Using optPBE-vdW in VASP, we calculate the mean nearest-neighbour distance of 13 crystals that contain silicon one by one until a value of 2.533 Å, within 0.030 Å, is found.

The table below gives the known mean atomic mass for every candidate.

```
candidate	structure	mean atomic mass (u)
SiTeS	Ima2	62.6
Zn2SiSnAs4	I-4	72.2
NiIr3Si8	Pm-3m	71.7
SiBPN4	R3	18.0
CaCoNiSi2	I-4m2	42.8
Pd6SiGe2	P-62m	90.2
TiNiSiGe	Pmn2_1	51.8
TaSi2	Fddd	79.0
Ru2SiGe	Heusler	75.7
SrSiO3	cubic perovskite	32.7
IrSi2	fluorite	82.8
CdSiN2	R-3m	42.1
AlSiS	R-3m	29.0
```

Earlier results for crystals that contain silicon link a higher mean atomic mass to a larger mean nearest-neighbour distance in most cases, and the candidates are chosen accordingly.

1. The calculation begins with NiIr3Si8 and yields 2.401 Å.
2. The value is too low. We therefore turn to TaSi2, whose mean atomic mass is higher at 79.0 u, and obtain 2.549 Å.

It is the crystal that was looked for, and the search ends here.